**Finding a target band gap among crystals with the zinc-blende structure**

Using VASP with r2SCAN+D4, we calculate the band gap of 11 crystals with the zinc-blende structure one at a time, until one reaches 1.9 eV within 0.1 eV.

We already know the mean atomic mass of each crystal, and the table gives these values.

```
candidate  mean atomic mass (u)
ZnS                       48.72
AlSb                      74.37
InSe                      96.90
HgS                      116.33
GaN                       41.87
BP                        20.89
ZnSe                      72.18
GaSb                      95.74
ZnTe                      96.49
LiCl                      21.20
BeTe                      68.31
```

The choice is guided by what earlier results show for crystals with the zinc-blende structure. Within this group, a higher mean atomic mass mostly comes with a smaller band gap.

For ZnS, the first crystal we calculate, the band gap is 2.8 eV.

The result is above the target. We therefore choose a candidate with a higher mean atomic mass, namely BeTe at 68.31 u, and obtain 2.3 eV.

A linear estimate gives a mean atomic mass of about 83.98 u. Among the remaining candidates, AlSb comes closest at 74.37 u. It gives 1.5 eV.

From a linear estimate based on the last two runs, the target should lie at a mean atomic mass near 71.34 u. The closest candidate left is ZnSe, with 72.18 u. Its result is 1.9 eV.

With this, the target of 1.9 eV is met, and the search among the crystals ends.